At what pressure does the mean nearest-neighbour distance of GaAs (zinc blende) come to 2.4408 Å, within 0.0060 Å? The runs below, done with PBE in VASP, answer this. Keep in mind that we can run it at 0, 1.5, 3 and 6 GPa, and at no other setting.

The first run, at 0 GPa, gave 2.4884 Å. The value so far is too high. Since pressure usually brings the atoms closer together, the next setting belongs on the side that corrects this, so I tried 1.5 GPa, which gives 2.4695 Å. The linear estimate from the two latest runs is about 3.8 GPa. At 3 GPa, the nearest setting available, the result was 2.4523 Å. Since the last step helped but didn't go far enough, I continued to 6 GPa. The result was 2.4224 Å. So no available setting works here. The results for the neighbouring settings 3 GPa and 6 GPa bracket 2.4408 Å, but both miss the tolerance. 3 GPa is the closer one, giving 2.4523 Å. If we join the two results with a straight line, it reaches 2.4408 Å at about 4.2 GPa.